The question here concerns ZnCdO2 (P3m1): for what pressure is its volume per atom equal to 11.9 Å³, within 0.1 Å³? I address it with LDA, as implemented in SIESTA. The available data are limited to the settings 0, 5, 10 and 20 GPa.

The run at 0 GPa, with which I began, gives 13.4 Å³.

The search has so far produced a value that is too high. As pressure lowers the volume per atom, the setting to try next is 10 GPa. Its result is 12.6 Å³.

From the last two runs, a linear estimate puts the target at roughly 18.7 GPa. At 20 GPa, the nearest available setting, the result is 11.9 Å³.

This meets the target of 11.9 Å³ within the tolerance, which concludes the search.